Which of the 13 crystals of space group I4mm reaches a mean nearest-neighbour distance of 2.058 Å, within 0.020 Å? We answer this by calculating candidates one at a time with MACE-MPA-0+D3(BJ) in MACE. The candidates and their known mean atomic mass are listed in the table.

```
candidate      mean atomic mass (u)
ZrTiPb2O6                        65
YMgGaO4                          35
BaSrZr2O6                        50
TaVO5                            45
LaMgScO4                         39
ScBiTeO2                         83
Na2InAgO2                        50
Na2TlAgO2                        65
ZrHfTi2Pb4O12                    69
Ti2SnPbO6                        52
ScBiSeO2                         73
SrYGaO4                          44
AlInO2                           43
```

For crystals of space group I4mm, previous results suggest that the mean atomic mass and the mean nearest-neighbour distance tend to rise together: a higher mean atomic mass mostly means a larger mean nearest-neighbour distance. The search makes use of this. We started with Ti2SnPbO6, which gives 1.978 Å. Too low. We therefore moved to a higher mean atomic mass and took ZrTiPb2O6, with 65 u. It yields 2.064 Å. This crystal is the one we were looking for, so the search stops here.